### Finding the biaxial strain in its plane that gives PbSe (single layer) a set electron affinity

Using PBE in Quantum ESPRESSO, we searched for the biaxial strain in its plane giving an electron affinity of 3.187 eV for PbSe (single layer), to within 0.010 eV. The structures had been relaxed beforehand with PBEsol. The search was limited to the settings for which runs were possible, namely 0, +1.2, +2.4 and +4.8 %.

The first run, at 0 %, gave 3.118 eV. Because the first run, at an extreme setting, already gave a value that was too low, the search could only move in one direction. +1.2 % came next and gave 3.193 eV. It was within the tolerance, so the search stopped there.